At which thickness of a film with (110) faces does the band gap of AlN (zinc blende) come to 2.59 eV? The answer is found by calculations with WC in GPAW 26.7.0. A deviation of up to 0.04 eV is accepted. The available settings are limited to 4.7, 7.8, 10.9 and 14 Å.

The first run is at 14 Å. It gives 2.67 eV. The first run used the setting at one end of the range, and its value is too high. Only settings on one side of it remain. The next run uses 7.8 Å. It gives 2.33 eV.

Since the target lies between the values at 7.8 Å and 14 Å, the search narrows to that range. The next setting is 10.9 Å. It gives 2.58 eV. The result is close enough to the target. The search finishes after three runs.